At what pressure does the mean nearest-neighbour distance of HfSiC2 (P6_3mc) reach 1.915 Å, within 0.002 Å? Calculations with PBEsol in Quantum ESPRESSO 7.5 answer this. The choice of settings is fixed. Calculations can be done at 0, 2.5, 5, 7.5 and 10 GPa, and at no other values.

We start at 0 GPa. The result is 1.945 Å. We know that pressure usually brings the atoms closer together. The current value is too high. This points to 2.5 GPa as the next setting. The result is 1.937 Å. Draw a straight line through the last two results. It hits the target at about 9.4 GPa. We run the nearest setting, 10 GPa, and get 1.914 Å. That is close enough to 1.915 Å. The search stops after three runs.

Here are the runs, in the order in which they were carried out.

```
pressure (GPa)  mean nearest-neighbour distance (Å)
0                                             1.945
2.5                                           1.937
10                                            1.914
```